Which biaxial strain in its plane gives SnSeS (single layer) a film height of 3.00 Å, within 0.01 Å? Runs with PBEsol in VASP settle it. Only -1.2, 0, +1.2 and +2.4 % are available as settings for the runs.

Starting point: 0 %, giving 3.06 Å. The value exceeds the target. To find the direction, a second run is made at +1.2 %. It gives 3.03 Å. From a straight line through the last two points, the target lies at about +2.4 %. At +2.4 %, the nearest available setting, the run gives 3.00 Å. That meets the target 3.00 Å within the tolerance. Search complete after three runs.